Calculations with PET-OMAD-S (UPET 0.3.1) were used to establish which pressure brings the lattice parameter b of SiGeO4 (P2_12_12) to 4.6321 Å, with a tolerance of 0.0020 Å. Runs are restricted to 0, 2, 4 and 8 GPa.

The search begins at 0 GPa, where the result is 4.6428 Å. So far the result is too high, and pressure usually shortens the lattice parameters. The search therefore moves to 4 GPa, where the value is 4.6235 Å.

The linear estimate based on the last two runs is about 2.2 GPa. Running at the nearest available setting, 2 GPa, yields 4.6331 Å. Since this is within the tolerance, no further runs are needed, and the search is complete after three runs.